Goal: find the biaxial strain in the (001) plane at which TiMo (Cmmm) has an in-plane stress of −2.34 GPa within 0.20 GPa, using PBE calculations in Quantum ESPRESSO. Sampling is restricted to -1, -0.5, +0.5 and +1 %, with nothing in between.

The search begins at +1 %, with a result of 2.34 GPa. Next is +0.5 %, chosen because more stretching needs more tensile stress and the value so far is too high. It gives 1.24 GPa. A straight line through the last two runs reaches the target at about −1.13 %. The nearest available setting, −1 %, gives −2.43 GPa. This falls within the tolerance, so the search for −2.34 GPa ends with three runs.